The density of SiC (zinc blende) should come to 3.059 g/cm³, within 0.008 g/cm³. I searched for the biaxial strain in the (110) plane that does this, using PBEsol in Quantum ESPRESSO. The calculations can only be done at 0, +1, +2 and +3 %, so those are the values to pick from.

I began with a run at 0 %. It came out at 3.222 g/cm³.

The value so far is too high. We know that stretching a crystal usually lowers its density. So I tried +1 % next. It gives 3.168 g/cm³.

A linear estimate from the last two runs puts the target near +3.0 %. I used +3 %, the closest setting available. The result was 3.061 g/cm³.

This lies within the tolerance of the target. The search took three runs.